**Finding a crystal with a set band gap among crystals of space group P2_1/m that contain sulfur**

Which of these 15 crystals of space group P2_1/m that contain sulfur has a band gap of 0.925 eV, to within 0.100 eV? We work through them one at a time with PBEsol in the unnamed code. The table below lists the volume per atom of each candidate, taken from earlier calculations.

| candidate | volume per atom (Å³) |
|---|---|
| ZrHfS4 | 19.480 |
| CdSO3 | 12.548 |
| In3BiS6 | 22.981 |
| Th2P2SeS | 21.567 |
| Sb4SeS5 | 24.084 |
| InBiS2 | 25.322 |
| HfSnS4 | 20.304 |
| HfTiS4 | 18.152 |
| In2TeS | 27.657 |
| V2SbTeS | 18.867 |
| PbSO3 | 14.494 |
| GeSO3 | 15.059 |
| BaSO3 | 15.963 |
| HfVS4 | 17.442 |
| Pb4TeSe2S | 28.920 |

Earlier results tell us that for crystals of space group P2_1/m that contain sulfur, the band gap is mostly smaller when the volume per atom is larger. That guides the choice here. For GeSO3, the first candidate, the band gap is 3.126 eV. To bring the value down we choose a larger volume per atom: In3BiS6 has 22.981 Å³ and gives 1.491 eV. A linear estimate from the last two results points to a volume per atom of about 25.723 Å³. The closest remaining candidate is InBiS2, at 25.322 Å³. It gives 0.000 eV. Fitting a straight line to the last two results gives an estimated volume per atom of 23.870 Å³. Sb4SeS5, at 24.084 Å³, is the best match left. It yields 0.986 eV. The result lies within the tolerance, so this crystal is the one we wanted.